**Control of the minimum direct gap of NaCl (rock salt) by way of the pressure**

At which pressure does the minimum direct gap of NaCl (rock salt) reach 6.109 eV, within 0.030 eV? Calculations with SCAN in GPAW 26.7.0 are used to find out. Calculations are available only at 0, 1, 2, 3 and 4 GPa.

The search begins at 3 GPa, which gives 6.382 eV. Since the value is too high and one run cannot indicate the direction, 2 GPa is tried next and gives 6.253 eV.

The last two runs, joined by a straight line, meet the target near 0.9 GPa. Of the available settings, 1 GPa is closest. It gives 6.115 eV. The search ends here, after three runs. The result is within the tolerance.